To find a crystal among 12 crystals of space group P-4m2 with a band gap of 2.74 eV (within 0.10 eV), I calculated candidates one at a time using PW91 in VASP. For each candidate, the mean nearest-neighbour distance is available from earlier calculations:

```json
[
  {"candidate": "ScTaO4", "mean nearest-neighbour distance (Å)": 2.025},
  {"candidate": "LaTaO4", "mean nearest-neighbour distance (Å)": 2.169},
  {"candidate": "GeSn2C", "mean nearest-neighbour distance (Å)": 2.390},
  {"candidate": "AlBN2", "mean nearest-neighbour distance (Å)": 1.703},
  {"candidate": "Si3Ge4Sn", "mean nearest-neighbour distance (Å)": 2.473},
  {"candidate": "TaSi3Ge4", "mean nearest-neighbour distance (Å)": 2.452},
  {"candidate": "CdZnS2", "mean nearest-neighbour distance (Å)": 2.423},
  {"candidate": "YTaO4", "mean nearest-neighbour distance (Å)": 2.107},
  {"candidate": "Zr3HfO8", "mean nearest-neighbour distance (Å)": 2.078},
  {"candidate": "InAlN2", "mean nearest-neighbour distance (Å)": 1.991},
  {"candidate": "GaAlN2", "mean nearest-neighbour distance (Å)": 1.922},
  {"candidate": "ZrGeO4", "mean nearest-neighbour distance (Å)": 1.968}
]
```

Going by earlier results for crystals of space group P-4m2, those with a larger mean nearest-neighbour distance mostly have a smaller band gap. This guides which one to try.

1. For CdZnS2, the first candidate, the calculation gives 1.34 eV.
2. Too low. Moving to a smaller mean nearest-neighbour distance, the next candidate is LaTaO4 at 2.169 Å, giving 2.03 eV.
3. A straight line through the last two results puts the target at a mean nearest-neighbour distance of about 1.908 Å. Of those left, GaAlN2 comes nearest (1.922 Å), and it gives 2.68 eV.

It falls within the tolerance, so the crystal has been found.